The goal is the pressure at which TiNbCl6 (Fm-3m) has a volume per atom of 25.80 Å³, to within 0.08 Å³. Runs use AM05 in VASP. Only the settings 0, 1, 2 and 4 GPa are available for runs.

Starting at 0 GPa, the result is 27.49 Å³.
Pressure lowers the volume per atom. With the value so far too high, the search continues at 2 GPa, which yields 26.58 Å³.
A straight line through the last two runs reaches the target at about 3.7 GPa. The nearest available setting is 4 GPa, which gives 25.83 Å³.
With this result inside the tolerance, the search is complete.

The runs discussed on this page are summarised in the table below, in the order they were made.

| pressure (GPa) | volume per atom (Å³) |
|---|---|
| 0 | 27.49 |
| 2 | 26.58 |
| 4 | 25.83 |